# Identifying a crystal of suitable density of states near the Fermi level among crystals of space group P-6m2 that contain nitrogen

The task is to identify which of 11 crystals of space group P-6m2 that contain nitrogen reaches a density of states near the Fermi level of 0.86 states/eV per atom within 0.03 states/eV per atom. Calculations with rev-vdW-DF2 in Quantum ESPRESSO treat one candidate at a time.

The mean atomic mass of each candidate is already known and is listed below.

```json
[
  {"candidate": "NiBN2", "mean atomic mass (u)": 24.4},
  {"candidate": "NiBPN", "mean atomic mass (u)": 28.6},
  {"candidate": "Ga2BSbN4", "mean atomic mass (u)": 41.0},
  {"candidate": "HgSnPN", "mean atomic mass (u)": 91.1},
  {"candidate": "InB3N4", "mean atomic mass (u)": 25.4},
  {"candidate": "BeSiN2", "mean atomic mass (u)": 16.3},
  {"candidate": "WMoBr2N2", "mean atomic mass (u)": 77.9},
  {"candidate": "InBPN", "mean atomic mass (u)": 42.7},
  {"candidate": "Al2B2SbN3", "mean atomic mass (u)": 29.9},
  {"candidate": "B3SbN4", "mean atomic mass (u)": 26.3},
  {"candidate": "ZnSnN2", "mean atomic mass (u)": 53.0}
]
```

The choice of candidates is guided by earlier results for crystals of space group P-6m2 that contain nitrogen, in which a higher mean atomic mass mostly coincides with a higher density of states near the Fermi level.

1. Starting with Ga2BSbN4, the density of states near the Fermi level is found to be 0.24 states/eV per atom.
2. Too low a value calls for a higher mean atomic mass, so WMoBr2N2 (77.9 u) follows. It gives 0.87 states/eV per atom.

This is the crystal that was looked for, and the search ends.